### Locating a specified electron affinity among films with (10-10) faces

This memo records a search among 11 films with (10-10) faces for an electron affinity of 2.84 eV within 0.05 eV, calculating one candidate at a time with PBEsol in Quantum ESPRESSO.

Band gap for each candidate, from earlier calculations:

```
candidate,crystal structure,film,band gap (eV)
Ge(10-10),R-3,"9.3 Å, H-capped",0.322
CdPb2SeS2(10-10),P-3m1,7.1 Å,1.064
GaN(10-10),wurtzite,5.5 Å,1.921
MgZn3Cd2S6(10-10),P31m,5.9 Å,2.502
AlP(10-10),wurtzite,16.7 Å,1.709
Rb2LiRhCl6(10-10),P-3m1,17.9 Å,1.627
YF3(10-10),P-3m1,6.8 Å,7.157
InP(10-10),wurtzite,7.2 Å,1.172
SrNiO3(10-10),P6_3mc,18.5 Å,1.093
ZnSe(10-10),wurtzite,3.4 Å,2.284
CdPbS2(10-10),R-3m,3.5 Å,0.622
```

Earlier results for films with (10-10) faces show that a larger band gap mostly goes with a smaller electron affinity. This guides the choice among films with (10-10) faces.

Candidate 1: Ge(10-10). Result: 4.10 eV. To bring the value down, a crystal with a larger band gap is taken: MgZn3Cd2S6(10-10), at 2.502 eV. Its result is 3.71 eV. The last value is too high. Moving to a larger band gap, the next candidate is YF3(10-10), with 7.157 eV. It gives 1.77 eV. Search closed without a match. The results so far and the search rule place the wanted crystal at a band gap between 2.502 eV and 7.157 eV. None of the untried candidates falls in that interval. Closest result: MgZn3Cd2S6(10-10), at 3.71 eV.